**PdF3 (R-3c) and biaxial strain in the (10-10) plane: a step-by-step search for a wanted volume per atom**

Here we search for the biaxial strain in the (10-10) plane that brings the volume per atom of PdF3 (R-3c) to 12.88 Å³, to within 0.02 Å³. Each trial is a calculation with PBEsol in SIESTA. Only 0, +1.2, +2.4 and +3.6 % are available as settings for the runs, and any answer must be chosen from among them.

The first run is made at +3.6 % and gives a value of 13.03 Å³. Because the current value is too high, we need to push it the other way. Here a basic physical fact helps: stretching a crystal usually gives it more volume. Following it, we choose +2.4 % and obtain 12.87 Å³. The result lies within the tolerance, which means the search is finished. Reaching 12.88 Å³ took two runs. Interpolating between the calculated points, we estimate that the value would be exactly 12.88 Å³ at roughly +2.48 %.